### Which of the crystals with the cubic Laves structure comes closest to the target elastic constant C11

Our aim was to identify, among 11 crystals with the cubic Laves structure, a crystal with an elastic constant C11 of 81.0 GPa to within 7.0 GPa. Each candidate's elastic constant C11 was calculated in turn with MACE-MPA-0 in MACE.

The mean nearest-neighbour distance of each candidate is known from earlier calculations and is listed in the table below.

| candidate | mean nearest-neighbour distance (Å) |
|---|---|
| YAl2 | 2.946 |
| KAs2 | 3.120 |
| SrAl2 | 3.093 |
| ErAl2 | 2.929 |
| TiNi2 | 2.514 |
| ThRu2 | 2.873 |
| TiZn2 | 2.665 |
| V2W | 2.621 |
| TiMo2 | 2.756 |
| HfZn2 | 2.742 |
| ThNi2 | 2.749 |

Within crystals with the cubic Laves structure, earlier results show the mean nearest-neighbour distance and the elastic constant C11 moving in opposite directions for the most part, with a larger mean nearest-neighbour distance mostly meaning a lower elastic constant C11, and this informed the order of the search. We began with SrAl2 and obtained an elastic constant C11 of 92.9 GPa. The result was too high. We therefore chose a candidate with a larger mean nearest-neighbour distance, KAs2 with 3.120 Å, and obtained 77.0 GPa. The search therefore stopped with this crystal as the one being looked for.